You vary the biaxial strain in the (001) plane for Ba2ZrSnO6 (P4/mmm) until its minimum direct gap comes to 2.51 eV within 0.01 eV. The calculations run in VASP with PBEsol. Only the settings -0.5, 0, +0.5 and +1 % are available for runs.

Run one uses +1 % and returns 2.47 eV. The first value is too low, and the setting behind it already lies at the edge of the range. The remaining candidates all lie on one side, and +0.5 % comes next. It yields 2.51 eV. The value is within the tolerance, and the search ends after two runs.